The following runs, performed with PBEsol in GPAW 26.7.0, seek the strain along [001] under uniaxial stress that brings the minimum direct gap of Ba2TiSnO6 (P4/mmm) to 2.908 eV, with a tolerance of 0.009 eV. The calculations start from structures that had already been relaxed at the r2SCAN level. Calculations are available only at the following settings: -2.4, -1.2, 0, +1.2 and +2.4 %.

The initial setting is +2.4 %, and the corresponding result is 2.765 eV. At the extreme setting used first, the value was too low. This leaves only the settings on one side to be tried. The run at 0 % gives 2.868 eV. A linear estimate based on the last two results places the target near -0.9 %. The closest setting that can be used is -1.2 %, and it yields 2.902 eV. This lies within the tolerance around the target of 2.908 eV, and the search ends after three runs.